I tried to determine the pressure at which SiC (wurtzite) reaches a lattice parameter a of 3.073 Å, allowing a deviation of 0.001 Å. All runs were done with PBE in VASP. I could only run the calculations at 0, 2, 4 and 6 GPa.

At 0 GPa, where I began, the value came out as 3.092 Å. The value so far was too high. Since pressure usually shortens the lattice parameters, I moved to 4 GPa, which gave 3.073 Å. That is close enough to the target of 3.073 Å, and the search ended after two runs.